For Zn3P2 (P4_2/nmc), we seek the strain along [001] under uniaxial stress at which the uniaxial stress comes to 0.73 GPa within 0.20 GPa, using PET-OMat-S+D3(BJ) calculations in UPET. Calculations are available only at -2.4, -1.2, +1.2 and +2.4 %, so the answer must be chosen from these settings.

Starting at −1.2 % gives −0.77 GPa.

The value so far is too low. Since more stretching needs more tensile stress, the next run uses +1.2 %, which gives 0.86 GPa.

The result is within the tolerance, which ends the search after two runs.